Searching among crystals that contain hafnium for a prescribed volume per atom

The volume per atom is to be calculated, candidate by candidate, for 14 crystals that contain hafnium until one matches 14.008 Å³ within 0.500 Å³. All runs use SevenNet-l3i5+D3(BJ) in SevenNet.

The mean atomic mass of each candidate is already known and listed below.

\begin{tabular}{lr}
\hline
candidate & mean atomic mass (u) \\
\hline
HfSi5N8 (R-3m) & 31 \\
HfZn2SnO6 (Cm) & 52 \\
HfTiO4 (P2\_1) & 48 \\
HfSn2Se4S2 (Cm) & 88 \\
ZrHfSeS5 (Pm) & 64 \\
Ba2ZrHf2TiPb2O12 (Fmmm) & 69 \\
HfSi2SnO8 (I-4m2) & 40 \\
Zr3HfO8 (Immm) & 48 \\
ZrHfSn2Se2S6 (P3m1) & 71 \\
HfZn4SiO8 (I-4) & 43 \\
Hf3PtS8 (P2/m) & 82 \\
Hf3TiSe8 (P1) & 101 \\
Hf2SiGeO8 (I-4m2) & 49 \\
ZrHf3O8 (Pmm2) & 63 \\
\hline
\end{tabular}

For crystals that contain hafnium, a larger volume per atom has mostly been found together with a higher mean atomic mass, and the selection relies on this.

The first candidate is HfSi5N8, with a volume per atom of 9.076 Å³.

Too low: the next candidate needs a higher mean atomic mass. Hf2SiGeO8, at 49 u, yields 11.252 Å³.

The last two results, joined by a straight line, point to a mean atomic mass of roughly 72 u. ZrHfSn2Se2S6, with 71 u, is nearest among those left and returns 22.946 Å³.

A linear estimate from the last two results places the target near a mean atomic mass of 54 u. The closest remaining candidate, HfZn2SnO6 at 52 u, yields 12.453 Å³.

The result falls short of the target. We turn to ZrHf3O8, whose mean atomic mass is higher at 63 u, and obtain 11.149 Å³.

The result for ZrHf3O8 moved away from the target, against the rule of thumb, so mean atomic mass does not account for everything. Since the value lies below the target, we choose Ba2ZrHf2TiPb2O12, a crystal with a higher mean atomic mass (69 u). It returns 14.058 Å³.

With the target of 14.008 Å³ met, this crystal is the one sought, found after six runs.